Screening crystals that contain iron for a target density

Which of 10 crystals that contain iron has a density of 8.491 g/cm³, within 0.200 g/cm³? To find out, the density is calculated with PBE in the unnamed plane-wave code, one candidate at a time. What is known in advance is the mean atomic mass of each candidate, given in the following table.

| candidate | structure | mean atomic mass (u) |
|---|---|---|
| Fe3Pb | Fm-3m | 94 |
| FeCo | Imma | 57 |
| TaFeSb | half-Heusler | 120 |
| Fe2NiB3 | Cmcm | 34 |
| Al2FeB6 | R-3m | 19 |
| FeNi | R-3m | 57 |
| FePd3 | P4/mmm | 94 |
| CaLaFe2O6 | Fm-3m | 39 |
| FeSbO4 | I-4m2 | 40 |
| MnFeCoNi | P4mm | 57 |

Among crystals that contain iron, a higher mean atomic mass has mostly gone with a higher density in earlier results, and the search uses this to pick candidates.

The first candidate is CaLaFe2O6, with a density of 5.760 g/cm³. The value is below the target, so the next choice is FeCo, with a higher mean atomic mass of 57 u, and it gives 8.355 g/cm³. That matches the target of 8.491 g/cm³ within the tolerance, so the search ends with this crystal.